### Finding the pressure that gives BaSrTi2O6 (Pm) a chosen minimum direct gap

For BaSrTi2O6 (Pm), the question is at which pressure the minimum direct gap reaches 3.06 eV, within 0.02 eV. Calculations with r2SCAN in GPAW answer it one run at a time. The crystal structures used here had been relaxed beforehand with a different method, PBE. The calculations can only be carried out at a fixed set of settings, namely 0, 2, 4 and 6 GPa.

The first run, at 4 GPa, gives 2.81 eV.

The value is below the target, but from one run we cannot yet tell which way the setting should change. A second run at 6 GPa gives 2.72 eV.

A linear estimate from the last two runs puts the target near −1.6 GPa. The nearest setting we can use is 0 GPa, and it yields 3.06 eV.

This result is within the tolerance, which brings the search to an end.